### Setting the minimum direct gap of GaP (zinc blende) by varying the biaxial strain in the (001) plane

The target is a minimum direct gap of 1.840 eV for GaP (zinc blende), with a tolerance of 0.010 eV. The setting to be varied is the biaxial strain in the (001) plane. All runs use PBEsol in Elk. The choice of setting is limited. A run can be made at -3, -2, -1 and 0 % only.

The first run, at 0 %, gives 1.813 eV. The value from the first run is too low. That run used the outermost setting, so nothing lies further in that direction. We therefore turn to -2 %, and obtain 1.913 eV. Drawing a straight line through the last two points, we expect the target near -0.5 %. The run at -1 %, the nearest setting, gives 1.866 eV. Neither -1 % nor 0 % gives a result within the tolerance, although the target of 1.840 eV lies between them. No other setting lies in between. The closest result is 1.866 eV, from -1 %. A straight line between the two points meets the target near -0.5 %.